**Step by step: choosing the strain along [100] under uniaxial stress for a wanted mean nearest-neighbour distance in YSc2N3 (Immm)**

The task was to find the strain along [100] under uniaxial stress that brought the mean nearest-neighbour distance of YSc2N3 (Immm) to 2.2567 Å, within 0.0005 Å. Each run was a PBEsol calculation done in Quantum ESPRESSO 7.5. We restricted ourselves to -0.5, 0, +0.5 and +1 %, because no calculations could be carried out at any other setting.

We started at 0 % and got 2.2534 Å. At this point the value was too low. We knew that stretching a crystal usually moves its atoms apart, so we chose +1 % as the next setting, on the side that this pointed to. It gave 2.2594 Å. A linear estimate from the last two runs put the target near +0.55 %. We used +0.5 %, the closest setting we could take, and obtained 2.2566 Å. That was close enough, and the search ended here.